Here we search for the biaxial strain in the (001) plane that gives TiMo3N4 (P2/m) a density of 7.87 g/cm³, within 0.02 g/cm³. Each run is a calculation with PET-MAD-S 1.6 in UPET. The available settings are 0, +1.5, +3 and +4.5 %, and runs can only be done at these values.

Our first run is at 0 %. It gives 8.16 g/cm³. The value so far is too high. Since stretching a crystal usually lowers its density, the next run uses +1.5 %, and it gives 8.01 g/cm³. If we draw a straight line through the last two results, it hits the target at about +2.9 %. We run the nearest available setting, +3 %, and get 7.87 g/cm³. That is close enough to the target of 7.87 g/cm³, so the search stops here after three runs.